We sought the biaxial strain in the (001) plane at which the density of TaNbV2O10 (Amm2) reaches 3.860 g/cm³, within 0.010 g/cm³, using PBE calculations in Quantum ESPRESSO. Runs are available at 0, +1, +2 and +3 % and at no other settings.

We began at +1 %, which yields 3.945 g/cm³. Because stretching a crystal usually lowers its density, a result that is too high points towards +2 %. The calculation at that setting gives 3.887 g/cm³. The previous step fell short of the target while moving the right way. The next setting, +3 %, gives 3.831 g/cm³. Although the target of 3.860 g/cm³ is bracketed by the results for the adjacent settings +2 % and +3 %, both lie outside the tolerance. Of the two, +2 % gives the closer value, 3.887 g/cm³. Linear interpolation suggests that the target would be reached at roughly +2.5 %.